Among 13 crystals that contain phosphorus, one with a band gap of 0.437 eV (tolerance 0.050 eV) is sought. Each candidate is calculated in turn with LDA in Quantum ESPRESSO 7.5. The crystal structures were relaxed beforehand with r2SCAN.

The table gives the known mean atomic mass for every candidate.

| candidate | structure | mean atomic mass (u) |
|---|---|---|
| NaCaP | P-62m | 31.35 |
| In7As6P | R3m | 91.73 |
| B3As2P | Imm2 | 35.54 |
| InSiP | R3m | 57.96 |
| Al3GaIn2P6 | P3m1 | 47.18 |
| CdSnAsP | R3m | 84.25 |
| K2PO3F | Pnma | 25.17 |
| Y2CdP2Br2 | R3m | 73.14 |
| BaTaPO2 | P4/mmm | 76.25 |
| B5As2P3 | R3m | 29.68 |
| Mo2P3F3 | Cmmm | 42.73 |
| B3SbP2 | Cmc2_1 | 36.02 |
| Ga5Sb2P3 | R3m | 68.51 |

For crystals that contain phosphorus, earlier results link a higher mean atomic mass mostly to a smaller band gap. The next candidate is picked accordingly.

1. First: Mo2P3F3, giving 0.000 eV.
2. Too low, hence B3As2P, with mean atomic mass 35.54 u, which is lower. It gives 1.058 eV.
3. By a straight line through the last two results, the target lies at a mean atomic mass of about 39.76 u, so B3SbP2 (36.02 u) is next: 0.463 eV.

This is the crystal sought. The search took three runs.